The question addressed here is which biaxial strain in the (001) plane gives ZnAl4SnO8 (C2/m) a minimum direct gap of 1.300 eV, to within 0.010 eV. Runs are carried out with PBEsol in VASP 6.6.1. It should be borne in mind that the workflow permits runs at -0.75, 0, +0.75 and +1.5 % alone.

Starting at +1.5 % yields 1.220 eV. Next is 0 %, which gives 1.391 eV. It was chosen because the first run, at an extreme of the range, gave a value below the target, so only one side of the range was left to search. On a linear estimate from the two most recent runs, the target lies near +0.80 %. A run at +0.75 %, the nearest available setting, gives 1.302 eV. This falls within tolerance, so the search is complete after three runs.